### Which share of C replaced by B gives Ta3NbC2 (P2/m) the wanted lattice parameter a

Target: a lattice parameter a of 5.420 Å ± 0.001 Å for Ta3NbC2 (P2/m), by adjusting the share of C replaced by B. Calculations: r2SCAN, VASP. Only the settings 0, 6.25, 12.5 and 25 % are available for runs.

A first run at 12.5 % yields 5.409 Å. The result lies below the target. To find the direction, a second run at 0 % follows, giving 5.399 Å. A straight line through the last two runs reaches the target at about 26.3 %. The nearest available setting is 25 %, which gives 5.420 Å. That is close enough to the target of 5.420 Å, and no further runs are needed.